# Control of the density of HfSe2 (CdI2 type) by biaxial strain in the (0001) plane

This search seeks the biaxial strain in the (0001) plane at which the density of HfSe2 (CdI2 type) equals 7.89 g/cm³ within 0.02 g/cm³, computed with PBE+D3(BJ) in VASP 6.6.1. Calculations are available only at -1.6, -0.8, 0, +0.8 and +1.6 %.

At 0 %, the result is 7.69 g/cm³. The current value is too low, and stretching a crystal usually lowers its density. The search therefore moves to -0.8 %, with 7.79 g/cm³. The linear estimate is about -1.60 %. Its nearest available setting, -1.6 %, returns 7.89 g/cm³. This meets the target of 7.89 g/cm³ within tolerance, ending the search after three runs.